A target mean nearest-neighbour distance among crystals of three elements

We look for a mean nearest-neighbour distance of 2.114 Å, within 0.020 Å, among 9 crystals of three elements. The candidates are calculated one after the other with LDA, run in CP2K 2026.2.

Each candidate comes with a known mean atomic mass, as listed here.

```
candidate                 mean atomic mass (u)
Mo2TeS3 (P-3m1)                             69
Al2CO (P-6m2)                               20
Si3CO8 (P3m1)                               19
Ti3GeC2 (P6_3/mmc)                          40
TiNiSi2 (Pmn2_1)                            41
KAgF3 (cubic perovskite)                    41
YAlN2 (C2/m)                                36
Ge2Sb2Te5 (P3m1)                           114
V2AlC (P6_3/mmc)                            35
```

Earlier results for crystals of three elements show that those with a higher mean atomic mass mostly have a larger mean nearest-neighbour distance. We use this to guide the choice.

The first candidate is KAgF3, which gives 2.300 Å. Too high. To bring the value down, we move to a lower mean atomic mass. The next candidate is Al2CO with 20 u, and it gives 1.972 Å. A linear estimate from the last two results points to a mean atomic mass of about 29 u. Among the remaining crystals, V2AlC is closest at 35 u, and it yields 2.160 Å. In all, three runs were made, and none produced the crystal we were after. The rule that steered the search, read together with these results, places the wanted mean atomic mass between 20 u and 35 u. No untried candidate has a value there. The closest was V2AlC, at 2.160 Å.